This section seeks the pressure at which NaZnCO3F (P-6m2) attains a volume per atom of 11.14 Å³, to within 0.04 Å³, using PBE as implemented in SIESTA 5.4.2. Calculations are available only at 0, 2, 4 and 6 GPa, so the answer can be given only in terms of these settings.

At 0 GPa, the initial run produces 11.77 Å³. The present value is too high. Given that pressure lowers the volume per atom, the appropriate step is towards 4 GPa, and the run at that setting returned 11.22 Å³. Continuing in the same direction, since the last step did not go far enough, the next run at 6 GPa gives 11.00 Å³. The search ends without a setting that meets the tolerance. The target of 11.14 Å³ lies between the results at the neighbouring settings 4 GPa and 6 GPa, yet neither comes close enough, the nearer being 4 GPa with 11.22 Å³. A straight line between the two results would reach the target at about 4.7 GPa.